Among 10 crystals of space group P4/mmm that contain palladium, one with a Fermi velocity of 3.25 ×10⁵ m/s (within 0.20 ×10⁵ m/s) is sought. Candidates are calculated one after the other with AM05 in VASP. For each candidate, volume per atom is already known from earlier calculations and is listed here:

```
candidate  volume per atom (Å³)
CoPd                     12.621
Pd2SiGe                  14.593
In2Pd                    20.798
FePd                     13.134
AuPd                     15.623
MnPd                     14.388
PdRh                     13.900
ZnNiPd2                  13.038
Ti2ZnPd                  15.090
Ga2PdPt                  14.490
```

Since earlier results for crystals of space group P4/mmm that contain palladium show that a higher Fermi velocity is mostly found together with a larger volume per atom, the candidates were chosen accordingly. Pd2SiGe was calculated first and gives 6.99 ×10⁵ m/s. This is too high, so a crystal with a smaller volume per atom is taken next: CoPd, with a volume per atom of 12.621 Å³. It gives 3.20 ×10⁵ m/s. The result lies within tolerance, so this is the crystal being searched for.